Which of 10 crystals of four elements has a mean nearest-neighbour distance of 2.2134 Å, within 0.0300 Å? Mean nearest-neighbour distance is calculated one candidate at a time with PBEsol in the unnamed code. Each candidate with its known mean atomic mass:

```
candidate,structure,mean atomic mass (u)
Y3Al3In2N8,Cm,43.09
Sc2NbPbO6,R32,48.60
Sr2MgTeO6,Fm-3m,42.31
VSn2SbO6,Pmm2,50.61
Hg3SnTe2S2,P4/mmm,129.97
ZrNbCN,P3m1,52.54
MnGaCu2Te4,I-4,95.27
ZrNbPb2O6,P4/mmm,69.45
TaAlNiIr,P4mm,114.71
EuZn2AlPt,Imm2,100.96
```

In earlier results for crystals of four elements, the mean nearest-neighbour distance is mostly larger when the mean atomic mass is higher. This is used to pick candidates. Start with Sc2NbPbO6. Its mean nearest-neighbour distance is 2.0079 Å. The result is too low, so ZrNbPb2O6 follows, its mean atomic mass higher at 69.45 u. Result 2.1984 Å. That meets the target. The search ends with this crystal after two runs.